For WMoN2 (C2/m), the strain along [010] under uniaxial stress is sought at which the uniaxial stress comes to 4.9 GPa, with a tolerance of 0.5 GPa. Each run uses PBE as implemented in Quantum ESPRESSO. The available runs are restricted to the settings -1, -0.5, +0.5 and +1 %.

Starting at +0.5 %, the calculation returns 2.5 GPa. It is known that more stretching needs more tensile stress. With the present value too low, the appropriate next setting is +1 %, and it gives 4.9 GPa. The result agrees with the target of 4.9 GPa within the tolerance, so no further run is needed.